## Finding the thickness of a film with (110) faces at which MgO (rock salt) has a desired band gap

This study addressed the thickness of a film with (110) faces required for a band gap of 2.672 eV in MgO (rock salt), within 0.030 eV. The band gap was calculated with r2SCAN using the unnamed plane-wave code. Only the settings 4.5, 10.4, 16.4 and 22.3 Å were available for the calculations.

The search began at 22.3 Å, which gave 2.760 eV. An extreme setting was used first, and its result was too high. This left settings on one side only. Of these, 16.4 Å was calculated next, with a result of 2.752 eV. Continuing in the same direction beyond the last setting, a run at 4.5 Å gave 1.889 eV. Since the target fell between the values obtained at 4.5 Å and 16.4 Å, an intermediate run at 10.4 Å followed and yielded 2.687 eV. With this value within the tolerance, the search ended.